# Candidates for a given effective electron mass among crystals of two elements

It is to be found which of 11 crystals of two elements reaches an effective electron mass of 0.15 mₑ to within 0.02 mₑ. For this, PBEsol calculations in VASP 6.6.1 are run on one candidate at a time.

Earlier calculations provide the minimum direct gap of every candidate, as shown below.

```
candidate            minimum direct gap (eV)
K2Te (antifluorite)                    2.219
InF3 (ReO3 type)                       4.273
Li3N (P6_3/mmc)                        2.130
Al2Se3 (Cc)                            1.839
ZrS2 (I-42d)                           2.188
AuCl (I4_1/amd)                        1.435
CdSb2 (Pna2_1)                         0.608
Os2Si3 (Pbcn)                          0.840
CO2 (Fddd)                             5.373
Li3As (Fm-3m)                          2.491
ZnO (P6_3/mmc)                         0.942
```

The selection is guided by a trend seen in earlier results for crystals of two elements: where the minimum direct gap is larger, the effective electron mass is mostly larger as well. A first calculation was made for Al2Se3, giving 0.19 mₑ. Since the result was too high, AuCl was chosen next for its smaller minimum direct gap of 1.435 eV. A value of 0.17 mₑ was obtained. With this result, the crystal sought is identified, and the search is stopped.